## A band gap to order: choosing from crystals that contain silicon

Which of 15 crystals that contain silicon has a band gap of 0.918 eV, within 0.200 eV? I calculated the band gap with r2SCAN+D3(BJ)-ATM in the unnamed plane-wave code, one candidate at a time. The table below lists the mean nearest-neighbour distance for every candidate, taken from earlier calculations.

| candidate | structure | mean nearest-neighbour distance (Å) |
|---|---|---|
| ZnSiO3 | R3c | 1.81 |
| TiSi3O8 | Cmmm | 1.79 |
| TiSiN2O | P2_1 | 1.71 |
| NbSiC2 | P3m1 | 1.96 |
| W2MoSi4Ge2 | C2 | 2.56 |
| Si5SnC6 | P3m1 | 1.89 |
| Mg4SiSnO8 | F-43m | 1.86 |
| HfTiSi3Ge | C2 | 2.59 |
| SiSeS | P3m1 | 2.37 |
| TiWSi2Ge2 | F222 | 2.54 |
| Pt2Si | I4/mmm | 2.47 |
| W2MoSi3Ge3 | C2 | 2.59 |
| SrSi2 | P6/mmm | 2.67 |
| LuTaSi2O8 | I-4m2 | 1.71 |
| Si3N4 | P31c | 1.72 |

For crystals that contain silicon, earlier results show a clear tendency: a larger mean nearest-neighbour distance mostly comes with a smaller band gap. I let this guide the choice.

1. The search opens with TiWSi2Ge2, whose band gap turns out to be 0.000 eV.
2. The value is too low, so the next candidate has a smaller mean nearest-neighbour distance: Pt2Si, at 2.47 Å, giving 0.000 eV.
3. Since the value is too low, I chose SiSeS, with a mean nearest-neighbour distance of 2.37 Å, which is smaller. The result is 1.009 eV.

That value is what I was looking for, so the search ends with this crystal.